Identification of a crystal with the required volume per atom among crystals that contain hafnium

The search covers 8 crystals that contain hafnium, with a target volume per atom of 13.9 Å³ and a tolerance of 0.1 Å³. Calculations are made with SevenNet-0 in SevenNet, one candidate at a time. The following table gives the mean atomic mass of each candidate, known in advance.

\begin{tabular}{lrr}
\hline
candidate & structure & mean atomic mass (u) \\
\hline
HfMo3N4 & P-3m1 & 65.30 \\
HfSiSn2O8 & P2 & 47.67 \\
Hf4Co4Si7 & I4/mmm & 76.42 \\
Sc2HfPbO6 & P4/mmm & 57.16 \\
HfTi2C3 & P-3m1 & 51.71 \\
Zr3HfO8 & P2 & 48.35 \\
HfCo2NiSi4 & Pm & 58.42 \\
Hf2Ag & I4/mmm & 154.95 \\
\hline
\end{tabular}

In choosing among the candidates, use is made of the observation that, for crystals that contain hafnium, a higher mean atomic mass mostly goes with a larger volume per atom.

A volume per atom of 20.8 Å³ is obtained for Hf2Ag, the first candidate. The result is too high. Hf4Co4Si7, whose mean atomic mass is lower at 76.42 u, follows and gives 13.9 Å³. A value of 13.9 Å³ is obtained for Hf4Co4Si7, meeting the target of 13.9 Å³. Two runs were needed in total.